Screening crystals of space group P6/mmm that contain boron for a target elastic constant C11

This search covers 11 crystals of space group P6/mmm that contain boron and targets an elastic constant C11 of 635.39 GPa within 10.00 GPa. The elastic constant C11 is calculated for each candidate in turn, with PBEsol in Quantum ESPRESSO 7.5. The table below lists the formation energy for every candidate, taken from earlier calculations.

\begin{tabular}{lr}
\hline
candidate & formation energy (eV/atom) \\
\hline
Mg3TiB8 & -0.325 \\
YB2 & -0.634 \\
AlB2 & -0.065 \\
MgB2 & -0.133 \\
ScB2 & -0.899 \\
ZrB2 & -1.084 \\
TiB2 & -1.129 \\
TaB2 & -0.711 \\
VB2 & -0.798 \\
HfB2 & -1.084 \\
MgTi3B8 & -0.840 \\
\hline
\end{tabular}

Earlier results for crystals of space group P6/mmm that contain boron show that those with a higher formation energy mostly have a lower elastic constant C11, which guides our choice among them.

Our first calculation, for VB2, yields 713.07 GPa. To bring the value down, the search moves to a higher formation energy and takes YB2 (-0.634 eV/atom), which gives 381.94 GPa. Fitting a straight line to the last two results gives a formation energy near -0.760 eV/atom. Running TaB2, at -0.711 eV/atom, yields 628.47 GPa. That matches the target of 635.39 GPa, so this is the crystal sought.